At which pressure does Al4GeC2 (R3m) reach a lattice parameter c of 31.0134 Å, within 0.1000 Å? We answer this with LDA calculations in Quantum ESPRESSO 7.5. The available settings are 0, 4, 8, 12 and 16 GPa, and runs are limited to these.

At 0 GPa, the first result is 33.5599 Å. It is known that pressure usually shortens the lattice parameters. As the current value is too high, the search moves to 8 GPa and obtains 31.7080 Å. The linear estimate from the last two runs is about 11.0 GPa. At 12 GPa, the nearest setting available, the result is 31.3175 Å. From a straight line through the two latest results, the target should lie near 15.1 GPa. The closest setting, 16 GPa, gives 31.0278 Å. Since this falls within the tolerance, no further run is needed.

Each of the runs just described is listed below, in the order in which it was made.

```
pressure (GPa)	c (Å)
0	33.5599
8	31.7080
12	31.3175
16	31.0278
```